# Crystals that contain nickel screened for a prescribed formation energy

A formation energy of -0.39 eV/atom, within 0.03 eV/atom, is the target of this search among 8 crystals that contain nickel. For each candidate, the formation energy is obtained from a separate PBEsol calculation in Quantum ESPRESSO.

Below, each candidate is listed with its mean nearest-neighbour distance from earlier calculations.

| candidate | structure | mean nearest-neighbour distance (Å) |
|---|---|---|
| Li2TiNiS4 | P2/m | 2.362 |
| BaNiIr2 | R3m | 2.602 |
| Nb5VNi2 | P-4m2 | 2.537 |
| Ni2Pt2SiGe3 | Pm | 2.373 |
| Ni3PtSiGe | P3m1 | 2.384 |
| NiIr3Si8 | Pm-3m | 2.368 |
| Al3NiPtRu | P4mm | 2.540 |
| Al2Ni | C2/m | 2.479 |

Earlier results for crystals that contain nickel show that those with a larger mean nearest-neighbour distance mostly have a higher formation energy. This is used to guide the choice of candidates.

For NiIr3Si8, the first candidate, the calculated formation energy is -0.55 eV/atom. The last result falls short of the target. A candidate with a larger mean nearest-neighbour distance is therefore calculated: Ni2Pt2SiGe3 (2.373 Å), which yields -0.50 eV/atom. A larger mean nearest-neighbour distance is sought in the next candidate because the last result lies below the target. This leads to Ni3PtSiGe, with 2.384 Å, which gives -0.44 eV/atom. This result is below the target, so a crystal with a larger mean nearest-neighbour distance is taken next: Al2Ni, whose mean nearest-neighbour distance is 2.479 Å. It gives -0.38 eV/atom. The search ends here, since this crystal reaches the target of -0.39 eV/atom within the tolerance after four runs.